At which biaxial strain in the (0001) plane does the volume per atom of KYS2 (R-3m) reach 27.305 Å³, within 0.100 Å³? Calculations with PBE in the unnamed plane-wave code can answer this. Runs were possible at a fixed set of settings only. These were -3, -1.5, 0, +1.5 and +3 %.

A first calculation at 0 % gives 26.175 Å³.

The current value is too low. Here the physics helps, since stretching a crystal usually gives it more volume. The next setting is therefore +3 %. It gives 27.251 Å³. This is close enough to the target of 27.305 Å³. The search stops after two runs.